For Ge3SnO8 (P2), the share of Ge replaced by Hf was sought at which the lattice parameter a equalled 4.5053 Å to within 0.0200 Å. The lattice parameter a was calculated with SevenNet-l3i5 using SevenNet. Only the settings 0, 33.3, 66.7 and 100 % were accessible to the calculations.

Starting at 33.3 %, the calculation gave a value of 4.6158 Å. The value was above the target. To establish the direction of change, a second run was made at 0 %, and it gave 4.4954 Å. As this was within the tolerance, the search stopped at that point. Exactly 4.5053 Å would be reached, by interpolation between the runs, at about 2.7 %.